The question is at what pressure the density of ZrFe3Mo3Si6 (Cmm2) equals 7.0 g/cm³, give or take 0.1 g/cm³. Each run is a PBE calculation in the unnamed plane-wave code. Calculations can be done at 0, 5, 10, 15 and 20 GPa and at no other setting.

Run one is at 0 GPa and yields 6.3 g/cm³. We are too low at the moment. Since pressure raises the density, 5 GPa is the sensible next step. It comes out at 6.5 g/cm³.

That step went the right way but not far enough, so the next run is further on, at 15 GPa. It gives 6.8 g/cm³. Going by a straight line through the last two results, the target should be near 21.7 GPa. At 20 GPa, the nearest setting, we get 7.0 g/cm³. That matches 7.0 g/cm³ within the tolerance, so no more runs are needed.